## Matching a wanted Debye temperature among crystals that contain cobalt

We search 12 crystals that contain cobalt for a Debye temperature of 341 K, allowing a deviation of 8 K. The calculations, one candidate at a time, use MACE-MPA-0 in MACE 0.3.16.

Before starting, we gather the volume per atom of each candidate from earlier calculations in the following table.

| candidate | structure | volume per atom (Å³) |
|---|---|---|
| Co10AgPd3 | Pm | 12.6 |
| TaCo3 | Cu3Au type | 12.2 |
| Co3Cu2 | Immm | 11.4 |
| CoIrRuW | Pmmm | 13.6 |
| Al3CoNi4Si2 | Amm2 | 11.5 |
| Li2CoSnS4 | I-42m | 21.1 |
| Co5AgPd | P2_1/m | 12.8 |
| FeCoNi2B4 | Pm | 7.9 |
| Al2Co | CdI2 type | 13.5 |
| Co2PtRu2Si10 | R3m | 14.5 |
| Co4PtGe | P-6m2 | 12.5 |
| Ga4Co | Im-3m | 16.9 |

Earlier results for crystals that contain cobalt show that those with a larger volume per atom mostly have a lower Debye temperature, and we use this to guide the choice of candidates.

1. As a first candidate we take Al3CoNi4Si2, which gives 432 K.
2. Because the value is above the target, we look for a larger volume per atom and take CoIrRuW (13.6 Å³). Its result is 467 K.
3. The result for CoIrRuW moved away from the target, against the rule of thumb, so the volume per atom is not all that counts. We continue the search. Because the value is above the target, we look for a larger volume per atom and take Ga4Co (16.9 Å³). Its result is 344 K.

With this result the search is over, because this crystal is the one being sought.